This section searches 11 crystals that contain oxygen for one whose density is 7.94 g/cm³, within 0.20 g/cm³. Each candidate is calculated separately with LDA in SIESTA. The mean atomic mass of each candidate is already known and is listed below.

| candidate | mean atomic mass (u) |
|---|---|
| Ba3P2O8 (R-3m) | 46.3 |
| Na2O (antifluorite) | 20.7 |
| Mg5ZnO6 (P-6m2) | 23.6 |
| ZrHfO4 (P2_1) | 55.6 |
| SrSn2PbO6 (P4/mmm) | 62.8 |
| BaSrTi2O6 (Amm2) | 41.7 |
| VCu4O4 (I-4) | 41.0 |
| Ge2As2O5 (P-3m1) | 41.7 |
| Sr2RuSnO6 (I4/m) | 49.1 |
| YNbO4 (C2/m) | 41.0 |
| Li3InO2 (Cmce) | 27.9 |

Previous results for crystals that contain oxygen show mean atomic mass and density rising together in most cases, those with a higher mean atomic mass having a higher density. This was used to direct the search.

Starting with Ba3P2O8, the calculated value is 5.56 g/cm³.

The result lies below the target, so SrSn2PbO6, whose mean atomic mass is higher at 62.8 u, is calculated next. It yields 7.84 g/cm³.

The calculation for SrSn2PbO6 gives 7.84 g/cm³, within the tolerance of the target. In total, two runs were made.